To find the biaxial strain in the (100) plane at which CaSO4 (Cmcm) has a minimum optical phonon frequency of 64.18 cm⁻¹ (within 0.40 cm⁻¹), I did a series of PBEsol runs with VASP. I should mention that I'm limited to -0.5, 0, +0.5 and +1 %, and runs at any other setting aren't possible.

A first calculation at +0.5 % came out at 60.65 cm⁻¹.
This falls short of the target. With only one point it is unclear in which direction to move, so the next run was at +1 %, which gave 64.27 cm⁻¹.
That falls within the tolerance, so no further runs were needed.